Among 11 films that contain vanadium, we look for a density of states near the Fermi level of 0.35 states/eV per atom, allowing 0.03 states/eV per atom. Candidates are calculated one after another with PBEsol in the unnamed code. Earlier calculations provide the following mean nearest-neighbour distances for the candidates.

| candidate | crystal structure | film | mean nearest-neighbour distance (Å) |
|---|---|---|---|
| VCo6Ge6(10-11) | P6/mmm | 11.2 Å | 2.3670 |
| VB2(10-11) | P6/mmm | 11.7 Å | 1.8792 |
| VRh8(100) | I4/mmm | 8.0 Å | 2.5612 |
| V5S4(110) | I4/m | 6.3 Å | 2.3313 |
| Hf2V2CN3(010) | C2/m | 4.6 Å | 2.0258 |
| V6Mo(11-20) | R-3 | 16.7 Å | 2.4906 |
| VCoB2(100) | I-4m2 | 5.9 Å | 1.9277 |
| VRu(110) | CsCl type | 8.4 Å | 2.5026 |
| Nb2VSi6(001) | C222 | 6.5 Å | 2.5272 |
| TiVC2(110) | P4/mmm | 4.2 Å | 2.0421 |
| V5Se2O8(100) | – | 11 Å, Se at the surface | 1.9121 |

Since earlier results for films that contain vanadium mostly pair a larger mean nearest-neighbour distance with a higher density of states near the Fermi level, we choose candidates accordingly.

V6Mo(11-20) comes first, and its density of states near the Fermi level is 1.46 states/eV per atom. The value is above the target. The next candidate should have a smaller mean nearest-neighbour distance. VB2(10-11) has 1.8792 Å, and it gives 0.35 states/eV per atom. That matches the target of 0.35 states/eV per atom, so this is the crystal sought.